We searched among 10 point defects in crystals that contain scandium for one with a substitution energy of 1.262 eV, within 0.200 eV, calculating the substitution energy of one candidate at a time with PBEsol in VASP 6.6.1. From earlier calculations, the change in volume per atom was available for all candidates, as shown here.

```
candidate,crystal structure,defect,change in volume (%)
Mg16ScAl12,I-43m,"In-doped, cell of 29 atoms",0.685
ScGaIn2O6,R3,"Si-doped, cell of 40 atoms",-0.383
Sc2GaN3,Immm,"O-doped, cell of 30 atoms",-0.016
ScNbSi4,I4/mmm,"W-doped, cell of 24 atoms",-0.903
Sc3InN4,I4/mmm,"Pb-doped, cell of 32 atoms",1.483
ScAlN2,R-3m,"Sn-doped, cell of 28 atoms",2.706
Sc3In2N5,C2/m,"Ca-doped, cell of 30 atoms",1.546
Sc5AlN6,C2/m,"Hf-doped, cell of 24 atoms",-0.005
LuScTa2O8,P2,"Zr-doped, cell of 24 atoms",1.461
Mg2Sc,P6_3/mmc,"Li-doped, cell of 24 atoms",-0.566
```

Among point defects in crystals that contain scandium, earlier results showed that the substitution energy was mostly higher where the change in volume per atom was larger. The search followed this trend.

Starting with Hf-doped Sc5AlN6, we found a substitution energy of −0.546 eV.

The last value fell short of the target, so Zr-doped LuScTa2O8, with its larger change in volume per atom of 1.461 %, was calculated next, giving 1.309 eV.

The value was close enough to 1.262 eV, and the search stopped with this crystal.